This section seeks, among 8 crystals of space group Pmn2_1 that contain silicon, one whose density of states near the Fermi level is 0.298 states/eV per atom within 0.004 states/eV per atom. Each candidate is calculated in turn with optB86b-vdW in VASP 6.6.1. The crystal structures had been relaxed beforehand with r2SCAN. The mean atomic mass is already known for every candidate and is listed below.

| candidate | mean atomic mass (u) |
|---|---|
| CoPtSiGe | 88.7 |
| TiNiSi2 | 40.7 |
| CoNiSi2 | 43.4 |
| PdPtSiGe | 100.6 |
| PtIrSiGe | 122.0 |
| HfNiSi2 | 73.3 |
| NiPdSi2 | 55.3 |
| ZrNiSi2 | 51.5 |

As earlier results for crystals of space group Pmn2_1 that contain silicon show, those with a higher mean atomic mass tend to have a lower density of states near the Fermi level, which serves as a guide in choosing candidates.

A first calculation for HfNiSi2 yields 0.279 states/eV per atom. Next comes NiPdSi2, chosen for its lower mean atomic mass of 55.3 u because the last result was too low, and it yields 0.300 states/eV per atom. This crystal is therefore the one that was sought.